Task: find the biaxial strain in the (0001) plane at which the density of Mg3Sb2 (P-3m1) reached 4.21 g/cm³, within 0.02 g/cm³. Calculations were run with r2SCAN in GPAW 26.7.0. We could run the calculations at -3, -1.5, 0, +1.5 and +3 %, and at no other settings.

Started at 0 %. Result: 4.02 g/cm³. Since the value was too low and stretching a crystal usually lowers its density, the setting was moved to -1.5 %. That run gave 4.12 g/cm³. A straight line through the last two runs reached the target at about -2.8 %. The nearest available setting was -3 %, which gave 4.21 g/cm³. That met the target within the tolerance. The search was closed after three runs.